For LiAg3 (Cu3Au type), we look for the share of Ag replaced by In at which the lattice parameter a comes to 4.200 Å, allowing a deviation of 0.050 Å. Each run uses r2SCAN in VASP 6.6.1. Calculations are available only at the following settings: 0, 66.7, 83.3 and 100 %.

To start, we try 66.7 %, which gives 4.305 Å.

So far the value is above the target. A second point at 0 % gives 4.043 Å. Here the search ends without success. The results for 0 % and 66.7 %, two neighbouring settings, bracket the target of 4.200 Å, and neither is close enough. We report 66.7 % as the closest, with 4.305 Å. A straight line between the two would reach the target at about 40 %.